Which of the films that contain gallium has the wanted ionisation energy

The target was an ionisation energy of 5.3 eV, within 0.1 eV. The candidates were 9 films that contain gallium. I calculated one at a time, with PBEsol in the unnamed plane-wave code.

From earlier calculations, the candidates have the following band gaps.

```
candidate	crystal structure	film	band gap (eV)
ScZnGaO4(11-20)	R3m	6.5 Å	2.7
AlGa4Sb5(11-20)	R3m	4.3 Å	1.0
AlGa2InO6(100)	–	13 Å, Al at the surface	2.0
GaInP2(11-20)	P3m1	6.0 Å	1.0
GaAlN2(110)	P4/mmm	16.6 Å	0.8
GaInO3(0001)	R-3	18.8 Å	1.7
Ga2O3(100)	Pbcn	7.4 Å	2.5
GaBiO3(001)	Pcca	5.0 Å	2.3
GaHgSbTe(11-20)	R3m	8.9 Å	0.7
```

Earlier results help here. For films that contain gallium, those with a larger band gap mostly show a higher ionisation energy. So the band gap guides the search.

The first run was for GaHgSbTe(11-20). It gave an ionisation energy of 4.8 eV.

That is too low, so I picked a crystal with a larger band gap: AlGa4Sb5(11-20), at 1.0 eV. It gave 4.9 eV.

A linear estimate from the last two results points to a band gap near 2.2 eV. The closest remaining candidate is GaBiO3(001) (2.3 eV). The result was 5.1 eV.

Too low. Next was Ga2O3(100), with a larger band gap of 2.5 eV. The result was 6.6 eV.

I stopped the search after four runs. We were aiming at 5.3 eV, and the crystal did not turn up. From the results and the search rule, its band gap should be between 2.3 eV and 2.5 eV. There is no untried candidate in that range. The nearest result was for GaBiO3(001), at 5.1 eV.